Which of 9 crystals that contain indium has an electronic permittivity of 5.6, within 0.1? The electronic permittivity is calculated for one candidate at a time with r2SCAN+D3(BJ) in the unnamed code. The structures used here are those obtained from an earlier relaxation with r2SCAN. Earlier calculations provide the band gap for every candidate, as given in the following table.

```
candidate	structure	band gap (eV)
ScAl2InO6	Cm	4.01
YAl2InO6	Cm	3.37
LuTa2InO8	P2	4.20
NbIn2SbO8	Cm	2.57
GaInTeS2	Cc	2.12
Al3InO6	R-3	4.56
ScInO3	Cm	3.07
Al2GaInO6	Cm	3.21
InAlN2	Cm	1.62
```

Earlier results for crystals that contain indium show that those with a larger band gap mostly have a lower electronic permittivity. This relation guides the choice of the next candidate.

The first candidate is ScInO3, with an electronic permittivity of 4.3. The result is too low, so a crystal with a smaller band gap is taken next: InAlN2, with a band gap of 1.62 eV. It gives 5.6. Since the value is sufficiently close to the target of 5.6, this is the crystal that was being looked for. The search required two runs.